The question is at which biaxial strain in the (0001) plane the in-plane stress of Y3C2Br (P-3m1) reaches -3.3 GPa, within 0.3 GPa. I answered it with PBEsol calculations in GPAW. Any run would have to use one of -1.5, -0.75, +0.75 and +1.5 %.

Starting at -0.75 %, I got -1.7 GPa.

The current value is too high. The relevant fact here is that more stretching needs more tensile stress. Following it, the next setting is -1.5 %. That run gives -3.5 GPa. This one is within the tolerance. The search is finished.